Task: find the share of Cd replaced by Sr at which CdF2 (fluorite) has a density of 6.4 g/cm³ (tolerance 0.1 g/cm³). Calculations are run with PET-MAD-S 1.6 in UPET 0.3.1. Runs are possible only at the following settings: 0, 25, 50, 75 and 100 %.

The search begins at 25 %, which gives 5.8 g/cm³.

Too low, but one run does not show which way to go. At 50 %, 5.3 g/cm³ is obtained.

Moving the other way, to 0 %, a value of 6.4 g/cm³ is obtained.

This is within the tolerance, and the search ends.

The table below lists each run described above, in the sequence in which it was made.

```
share replaced (%),density (g/cm³)
25,5.8
50,5.3
0,6.4
```